## Screening of crystals of space group I4mm for a specified maximum zone-centre phonon frequency without LO shift

Among 8 crystals of space group I4mm, the crystal with a maximum zone-centre phonon frequency without LO shift of 220 cm⁻¹, within 10 cm⁻¹, was searched for by calculating candidates individually with PET-OMat-S in UPET 0.3.1. Below, the candidates are listed together with their previously known mean atomic mass.

\begin{tabular}{lr}
\hline
candidate & mean atomic mass (u) \\
\hline
NaRhGe3 & 68.76 \\
ZrTi3NbN5 & 39.78 \\
HfWO5 & 63.19 \\
CoPdRuSi6 & 48.33 \\
MnFeCo & 56.57 \\
NiCuRu & 74.44 \\
NdIrGe3 & 110.87 \\
YSc3In3N7 & 47.59 \\
\hline
\end{tabular}

In previous work on crystals of space group I4mm, crystals with a higher mean atomic mass were found for the most part to have a lower maximum zone-centre phonon frequency without LO shift. This observation informed the order in which candidates were examined.

The first candidate, ZrTi3NbN5, gave a maximum zone-centre phonon frequency without LO shift of 592 cm⁻¹.

With the result above the target, the search moved to NaRhGe3, whose mean atomic mass is higher at 68.76 u, and obtained 227 cm⁻¹.

This crystal thus satisfies the target of 220 cm⁻¹ and concludes the search.